Finding the strain along [010] under uniaxial stress that gives Si3GeO8 (C2) a chosen uniaxial stress

The aim here is a uniaxial stress of 0.744 GPa for Si3GeO8 (C2), to within 0.100 GPa, by adjusting the strain along [010] under uniaxial stress. Each trial is a calculation with PBEsol in VASP. It helps to keep in mind that the calculations cover just -2.4, -1.2, +1.2 and +2.4 %, and nothing beyond these settings.

The search opens at +1.2 %, with a result of 0.550 GPa. The value so far is too low. Since more stretching needs more tensile stress, the next setting to try is +2.4 %, on the side this points to. It gives 1.092 GPa. The target of 0.744 GPa falls in the gap between two neighbouring settings, +1.2 % and +2.4 %. Both results stay outside the tolerance, so no setting qualifies. The best available is +1.2 %, giving 0.550 GPa, while a straight-line estimate between the two points to about +1.6 %.